The density of Ti3Co4Ag (C2/m) is to be brought to 8.938 g/cm³, with a tolerance of 0.070 g/cm³, by varying the share of Ti replaced by Nb. All values are obtained from PBEsol calculations in the unnamed code. The settings at which a calculation may be performed are restricted to 0, 33.3, 66.7, 83.3 and 100 %.

At 0 %, the calculation yields 8.017 g/cm³. A result that is too low was obtained at the extreme setting used first. Hence only the settings on the remaining side need be considered. With 33.3 %, the value 8.505 g/cm³ is found. Drawing a straight line through the two most recent results places the target at about 63 %. The calculation is carried out at 66.7 %, the setting closest to this, giving 8.987 g/cm³. The result agrees with the target within the tolerance, so the search is stopped after three runs.

The runs are collected in the following table, in the order in which they were made.

```
share replaced (%)  density (g/cm³)
0                             8.017
33.3                          8.505
66.7                          8.987
```